### Dependence of the ionisation energy of Si3Ge (P3m1) on thickness of a hydrogen-capped film with (11-20) faces

The task is to locate the thickness of a hydrogen-capped film with (11-20) faces for which the ionisation energy of Si3Ge (P3m1) equals 4.8 eV, with a tolerance of 0.1 eV. All runs use LDA in Quantum ESPRESSO. Runs can be carried out at 3.8, 5.8, 7.7 and 9.6 Å, and at no other settings.

A first calculation is made at 3.8 Å and gives 5.7 eV.

Because the opening run at the extreme end of the range already produced a value above the target, the search could move in one direction only. At 5.8 Å the result was 5.3 eV.

The direction of the last step was correct, but the target was not reached. Continuing to 7.7 Å gives 5.0 eV.

Since the last step did not go far enough, the setting is moved further in the same direction, to 9.6 Å, where the result is 4.8 eV.

The target is reached at 9.6 Å, which gives 4.8 eV. In total, four runs were made.